The aim is to find the biaxial strain in the (0001) plane at which the volume per atom of ZrTe (WC type) equals 24.29 Å³ to within 0.03 Å³. I use PBE calculations carried out with GPAW. The settings available to me were -0.75, 0, +0.75 and +1.5 %, and I have no results in between.

I begin at 0 %, where I find 24.07 Å³. At this point my result was too low. It is known that stretching a crystal usually gives it more volume, so the next setting I chose was +0.75 %, and it yielded 24.28 Å³. This is close enough to 24.29 Å³ to meet the tolerance, and I stopped there.